### The mean nearest-neighbour distance of ZnCo3Si5 (P3m1) as a function of biaxial strain in the (0001) plane

At which biaxial strain in the (0001) plane does ZnCo3Si5 (P3m1) reach a mean nearest-neighbour distance of 2.306 Å, within 0.001 Å? We answer this with PET-OMAD-S calculations in UPET 0.3.1. Any run has to use one of 0, +1.2, +2.4 and +3.6 %.

At 0 %, the first result is 2.290 Å. It is known that stretching a crystal usually moves its atoms apart. As the current value is too low, the search moves to +1.2 % and obtains 2.297 Å. Drawing a straight line through the last two points puts the target near +2.7 %. We run the closest available setting, +2.4 %, and get 2.304 Å. The step went the right way but not far enough, so we go on to +3.6 %. It gives 2.306 Å. Since this falls within the tolerance, no further run is needed.